Search over the pressure for TaNbIn2Se4 (P-6m2), target lattice parameter a 3.3618 Å, tolerance 0.0040 Å. Method PBEsol, program VASP. Settings that can be run are limited to 0, 1.5, 3 and 4.5 GPa.

Initial setting 0 GPa. Result: 3.3923 Å.

With the value too high, 1.5 GPa is taken next, since pressure usually shortens the lattice parameters. Obtained: 3.3635 Å. The target was 3.3618 Å, and this result is within tolerance. Done.